Goal of this workflow: a lattice parameter c of 5.670 Å (within 0.007 Å) for Si5Sn (Imm2), reached by adjusting the share of Si replaced by Al. Each run is a PBEsol calculation in VASP 6.6.1. The set of settings that can be run is fixed to 0, 4, 10 and 20 %.

At 0 %, the first calculation comes out at 5.624 Å. With the first run at the end of the range already too low, every remaining candidate lies on one side. The workflow picks 10 % and obtains 5.692 Å. From the last two runs, a linear estimate lands at about 6.8 %. The closest setting we have is 4 %. There the value is 5.655 Å. Neither 4 % nor 10 % gives a result within the tolerance, although the target 5.670 Å lies between them and no setting sits in between. We report 4 % as the closest, with 5.655 Å. Drawing a straight line between the two results suggests the target would be reached near 6.4 %.